# Transverse speed of sound of crystals that contain copper: search for a target value

The transverse speed of sound was to come to 1.703 km/s, within 0.050 km/s, for one of 12 crystals that contain copper. The candidates were calculated singly with PET-OMat-S+D3(BJ) in UPET 0.3.1.

The candidates, with their volume per atom from earlier calculations, were as follows.

```
candidate,volume per atom (Å³)
CuSi2P3 (Imm2),17.5
ScZnCdCuS4 (I-4),21.2
InCuTeS (P1),25.0
Ga5CuS8 (P-42m),20.2
ZnAlCuSe3 (Cm),21.8
CdCu2SiTe4 (Ama2),27.4
Cu2HgSiTe4 (Aem2),27.5
Cu2S (antifluorite),13.6
In5CuSe4S4 (Cmm2),25.8
ScInCu2O4 (R-3m),13.3
Al3CuP2Se2 (P-4m2),20.7
In4Cu4Te3SeS4 (P1),24.4
```

Previous results for crystals that contain copper indicated that the transverse speed of sound mostly fell as the volume per atom rose, those with a larger volume per atom having a lower transverse speed of sound. The search followed this.

The search began with In5CuSe4S4, which gave 1.902 km/s.

This was too high, so a crystal with a larger volume per atom came next: CdCu2SiTe4, whose volume per atom was 27.4 Å³. It gave 1.825 km/s.

Too high, so the search moved to a larger volume per atom, choosing Cu2HgSiTe4 at 27.5 Å³. It gave 1.701 km/s.

This crystal met the target within the tolerance, so the search ended here.